The share of S replaced by Te required for a set mean nearest-neighbour distance in NbAg3S4 (P-43m)

We seek the share of S replaced by Te at which NbAg3S4 (P-43m) has a mean nearest-neighbour distance of 2.434 Å, to within 0.006 Å. The mean nearest-neighbour distance is calculated with PBEsol using VASP. Consider only 0, 25, 50 and 75 %, since runs at any other setting are not possible here.

At 50 %, the calculation yields 2.482 Å. Since the value is too high and one run does not fix the direction, a second point is taken at 75 %. It gives 2.522 Å. From the last two runs, a linear estimate gives 20 %. The run at the nearest setting, 25 %, yields 2.431 Å. This meets the target of 2.434 Å within the tolerance. The search ends after three runs.

The runs described above are listed below in the order in which they were made.

| share replaced (%) | mean nearest-neighbour distance (Å) |
|---|---|
| 50 | 2.482 |
| 75 | 2.522 |
| 25 | 2.431 |